Using VASP with r2SCAN, we calculate the formation energy of 13 crystals of three elements, one at a time, looking for a value of −0.547 eV/atom within 0.070 eV/atom. The mean atomic mass needs no calculation, as it is known for all candidates. It is shown in the table below.

| candidate | mean atomic mass (u) |
|---|---|
| Ti3VN4 (Pm-3m) | 31.32 |
| Pb2NCl (R-3m) | 115.96 |
| Ni3Cu3Sn2 (Pm) | 75.52 |
| LiSbSe2 (Cmme) | 71.66 |
| LiMoSe2 (R-3m) | 65.21 |
| Zr4CuAg (C2/m) | 89.39 |
| Si3Ge4Sn (Cc) | 61.69 |
| Sc4C3N (Pm-3m) | 28.73 |
| Cd2TeSe (P3m1) | 107.85 |
| TiPdSi2 (P2_1/m) | 52.61 |
| GaInSe3 (C2/m) | 84.29 |
| BaGe2O5 (P-1) | 45.32 |
| InAu2Sn (P-6m2) | 156.87 |

Among crystals of three elements, a higher mean atomic mass has mostly gone with a higher formation energy in earlier results. This helps us decide which candidate to try.

First, Pb2NCl is calculated, giving a formation energy of −0.185 eV/atom. This is too high, so the next candidate should have a lower mean atomic mass: Zr4CuAg, with 89.39 u. It gives −0.108 eV/atom. The rule of thumb fails here: Zr4CuAg lies further from the target than before. The mean atomic mass is not all that counts, and the search continues. To bring the value down, we pick a crystal with a lower mean atomic mass: LiMoSe2, at 65.21 u. This gives −0.647 eV/atom. The last two results, joined by a straight line, point to a mean atomic mass near 69.70 u. We therefore try LiSbSe2 (71.66 u), the nearest remaining candidate, and obtain −0.706 eV/atom. Contrary to the rule of thumb, LiSbSe2 takes us further from the target. Clearly the mean atomic mass does not decide everything, but we carry on. Since the value is too low, we try GaInSe3, whose mean atomic mass is higher at 84.29 u. The result is −0.539 eV/atom. This is the crystal we were looking for, so the search stops here.